Volume per atom of PtIr7 (Fmm2) as a function of strain along [001] under uniaxial stress

Task: find the strain along [001] under uniaxial stress at which PtIr7 (Fmm2) has a volume per atom of 14.27 Å³, give or take 0.02 Å³. Each run uses PET-OMAD-S in UPET 0.3.1. Calculations can be run at -3, -1.5, 0, +1.5 and +3 %, and at no other setting.

We start at +3 %. The result is 14.37 Å³. The current value is too high. It is known that stretching a crystal usually gives it more volume. This points towards +1.5 %, which gives 14.28 Å³. This meets the target of 14.27 Å³. We stop here.